Finding a crystal with a chosen effective hole mass among crystals that contain aluminium

Which of 11 crystals that contain aluminium has an effective hole mass of 2.11 mₑ, within 0.04 mₑ? We calculate the effective hole mass for one candidate at a time, using PBE+D3(BJ) in the unnamed plane-wave code.

The band gap of each candidate has been calculated before. These results are collected below.

| candidate | band gap (eV) |
|---|---|
| Al2SeS2 (P-3m1) | 0.5 |
| AlInSe2 (Cm) | 1.2 |
| AlGa3In4Se6S2 (P3m1) | 0.5 |
| Al2GaIn3Se3S3 (Cm) | 1.0 |
| AlGa2In3Se6 (Cm) | 0.9 |
| AlB3PN3 (Pmm2) | 1.5 |
| Al8Se7S (Cm) | 1.2 |
| Al5Ga3Te2Se3S3 (P3m1) | 0.6 |
| Al2GaIn3Se6 (Cm) | 1.0 |
| Al2PBrCl2 (P2/m) | 1.9 |
| Al2O3 (R-3) | 5.9 |

In earlier results for crystals that contain aluminium, crystals with a larger band gap mostly show a larger effective hole mass. The choice of candidate follows this trend. First in line is Al2PBrCl2. The calculated effective hole mass is 1.27 mₑ. That is too low, so next we pick a crystal with a larger band gap: Al2O3, at 5.9 eV. It gives 2.10 mₑ. This crystal meets the target of 2.11 mₑ. The search took two runs.